Matching a wanted substitution energy within a set of tin-doped crystals

Here we have 11 tin-doped crystals. We want one whose substitution energy is −0.8 eV, give or take 0.1 eV. The runs use PBEsol in VASP 6.6.1, one candidate at a time. The table shows the change in volume per atom for each candidate. These values come from earlier calculations.

| candidate | crystal structure | defect | change in volume (%) |
|---|---|---|---|
| GaHO2 | Pmn2_1 | Sn-doped, cell of 32 atoms | 5.457 |
| GaN | Cmc2_1 | Sn-doped, −1.2% biaxial strain in the (11-20) plane, cell of 32 atoms | 1.696 |
| ZnAl | WC type | Sn-doped, cell of 36 atoms | 2.044 |
| Zr5Pb3 | P6_3/mcm | Sn-doped, cell of 32 atoms | −0.303 |
| Ga3InN4 | P3m1 | Sn-doped, cell of 32 atoms | 2.411 |
| WSiGe | P4/mmm | Sn-doped, cell of 24 atoms | 1.957 |
| ZnGeP2 | I-42d | Sn-doped, cell of 32 atoms | 2.158 |
| AlGa3In4N8 | P3m1 | Sn-doped, cell of 48 atoms | 0.286 |
| ScAl3In2N6 | P3m1 | Sn-doped, cell of 36 atoms | −0.024 |
| BN | zinc blende | Sn-doped, cell of 54 atoms | 5.264 |
| LaCuSi | P6_3/mmc | Sn-doped, cell of 24 atoms | 2.124 |

For tin-doped crystals, earlier results link change in volume per atom and substitution energy. Where the change in volume per atom is larger, the substitution energy is mostly higher too. This helps us pick candidates.

We begin with Sn-doped GaHO2 and obtain 2.6 eV.

This is too high. So we pick a crystal with a smaller change in volume per atom: Sn-doped BN, with 5.264 %. It gives 12.7 eV.

Against the rule of thumb, Sn-doped BN takes us away from the target. The change in volume per atom is not the only factor. The search continues. To lower the result, the next crystal has a smaller change in volume per atom: Sn-doped Zr5Pb3, −0.303 %, giving −0.8 eV.

It is within the tolerance, so the search ends with this crystal.